The aim is to find, among 12 zinc-doped crystals that contain nitrogen, a crystal whose substitution energy equals 3.57 eV to within 0.10 eV. Candidates are evaluated successively by r2SCAN calculations with the unnamed plane-wave code.

The following table gives the distance to the site's neighbours of the candidates, taken from previous calculations.

| candidate | crystal structure | defect | mean distance to neighbours (Å) |
|---|---|---|---|
| AgBC4N4 | P-43m | Zn-doped, cell of 40 atoms | 1.987 |
| Sc4Al2GaInN8 | P2/m | Zn-doped, cell of 32 atoms | 2.235 |
| Al2Ga4PN5 | P3m1 | Zn-doped, cell of 48 atoms | 2.049 |
| MgGa2GeN4 | I-4 | Zn-doped, cell of 40 atoms | 2.003 |
| Sc3Ga2InN6 | Cm | Zn-doped, cell of 24 atoms | 2.224 |
| CdCN2 | R-3m | Zn-doped, cell of 32 atoms | 2.223 |
| AlGaB4N6 | Cm | Zn-doped, cell of 72 atoms | 1.876 |
| GaAlN2 | Cm | Zn-doped, cell of 36 atoms | 1.999 |
| Ge3N4 | P6_3/m | Zn-doped, cell of 42 atoms | 1.937 |
| WN | WC type | Zn-doped, cell of 36 atoms | 2.249 |
| AlBN2 | Pmc2_1 | Zn-doped, cell of 64 atoms | 1.961 |
| Y3In2N5 | R-3m | Zn-doped, cell of 30 atoms | 2.379 |

Earlier results for zinc-doped crystals that contain nitrogen show that those with a larger distance to the site's neighbours mostly have a lower substitution energy. This tendency guides the choice of candidates.

1. We begin with Zn-doped AlGaB4N6, for which the substitution energy comes out as 4.42 eV.
2. The value lies above the target. The next candidate, Zn-doped AlBN2, has a larger distance to the site's neighbours of 1.961 Å and gives 3.60 eV.

This identifies the crystal sought, and no further candidates need to be examined.